Finding the biaxial strain in the (001) plane that gives SiGe3 (C2/m) a chosen volume per atom

For SiGe3 (C2/m) I look for the biaxial strain in the (001) plane at which the volume per atom comes to 21.9 Å³, within 0.1 Å³, using PET-MAD-S 1.6 calculations in UPET. Keep in mind that the only settings I am able to compute are -3, -2, -1 and 0 %.

I begin at 0 %, which gives 22.2 Å³. I have a value that is too high. Because stretching a crystal usually gives it more volume, the next setting to try is -2 %, and it yields 21.6 Å³. A straight line through the last two runs reaches the target at about -1.0 %. The nearest setting available is -1 %, which gives 21.9 Å³. That is within the tolerance, so I stop here.